Calculations with PBE in VASP, made for one candidate at a time, are used to identify which of 16 films that contain selenium has a minimum direct gap of 2.30 eV, within 0.09 eV.

Each candidate's mean nearest-neighbour distance, from earlier calculations, appears in the table below.

| candidate | crystal structure | film | mean nearest-neighbour distance (Å) |
|---|---|---|---|
| TiSnSe4(110) | Imma | 8.0 Å | 2.542 |
| GaCuSe2(110) | I-42d | 4.0 Å | 2.366 |
| Sn2Sb2Se5(010) | Cm | 8.9 Å | 2.748 |
| CsRbAu2Se2(010) | Amm2 | 14.3 Å | 2.822 |
| Mg3Te2Se(10-10) | P6_3mc | 7.8 Å | 2.645 |
| Cd5Se2S3(11-20) | R3m | 8.5 Å | 2.539 |
| MgSe(110) | rock salt | 9.7 Å | 2.656 |
| CdPbSeS(10-10) | P6_3mc | 7.1 Å | 2.665 |
| MgZn3SeS3(11-20) | R3m | 5.9 Å | 2.331 |
| Y2SeO2(11-20) | P-3m1 | 7.7 Å | 2.329 |
| Ge2SnTe2Se(11-20) | P3m1 | 6.3 Å | 2.677 |
| Zn3TeSeS(010) | Cm | 4.1 Å | 2.357 |
| Sb2Te2Se(010) | Pm | 10.5 Å | 2.800 |
| CdPbTeSe(11-20) | R3m | 6.5 Å | 2.781 |
| CdSe2(001) | Pa-3 | 10.1 Å | 2.528 |
| MgHg2Te2Se(100) | I-4m2 | 4.6 Å | 2.705 |

Guided by earlier results for films that contain selenium, in which a larger mean nearest-neighbour distance mostly came with a smaller minimum direct gap, the search picks its candidates accordingly.

The first candidate is CdPbSeS(10-10), with a calculated minimum direct gap of 1.61 eV.

Too low a result leads to CdSe2(001), a candidate with a smaller mean nearest-neighbour distance (2.528 Å). The calculation gives 0.89 eV.

Contrary to the rule of thumb, CdSe2(001) gives a value further from the target, which shows that the mean nearest-neighbour distance is not the only factor. Further candidates are calculated. Because the last result is too low, Y2SeO2(11-20) is chosen next for its smaller mean nearest-neighbour distance, 2.329 Å. It yields 2.21 eV.

The target is met by Y2SeO2(11-20), which gives 2.21 eV. In total, three runs were needed.